Screening crystals of three elements for a wanted mean nearest-neighbour distance

Which of 9 crystals of three elements has a mean nearest-neighbour distance of 1.9376 Å, within 0.0300 Å? To answer this, candidates are calculated one after another with AM05 in SIESTA.

The candidates and their known mean atomic masses are listed in the table.

| candidate | mean atomic mass (u) |
|---|---|
| Ge2SeS (R-3m) | 64.07 |
| ZrHf3N4 (Pmmm) | 85.34 |
| Cu2GeO4 (I-42m) | 37.67 |
| In3Sb2As (I-4m2) | 110.48 |
| ZnHg4Te5 (I-4m2) | 150.57 |
| AlMoN2 (P3m1) | 37.74 |
| AlGa2Sb3 (I-4m2) | 88.62 |
| Rb3CrBr6 (I4/mmm) | 78.78 |
| Zn4SeO3 (P-43m) | 48.56 |

For crystals of three elements, earlier results show that a higher mean atomic mass mostly goes with a larger mean nearest-neighbour distance, and the choice of candidates followed this trend. Rb3CrBr6 is calculated first, with a result of 2.7583 Å. This is too high, so a crystal with a lower mean atomic mass is next: AlMoN2, whose mean atomic mass is 37.74 u. It gives 1.9070 Å. The result is below the target, so we choose a crystal with a higher mean atomic mass, namely Zn4SeO3 (48.56 u). It gives 2.0562 Å. The closest result in this search was 1.9070 Å for AlMoN2. Based on the rule used and on all results so far, the wanted crystal needs a mean atomic mass between 37.74 u and 48.56 u, and none of the remaining candidates has one. The search therefore ends without finding it.